Calculations with MACE-MPA-0 in MACE 0.3.16 are used to locate the biaxial strain in the (001) plane at which the density of ScNbSi2O8 (I-4m2) reaches 3.98 g/cm³ to within 0.01 g/cm³. Runs are limited to 0, +1.2, +2.4 and +3.6 %, and no intermediate settings are available.

At 0 %, the starting point, the result is 4.11 g/cm³.
Physically, stretching a crystal usually lowers its density. As the value so far is too high, the next run was made with +1.2 %, which yields 4.04 g/cm³.
A linear estimate from the last two results places the target near +2.2 %. We therefore run at +2.4 %, the closest available setting, and obtain 3.98 g/cm³.
The target value is thus reached within the tolerance, and the search ends at this point.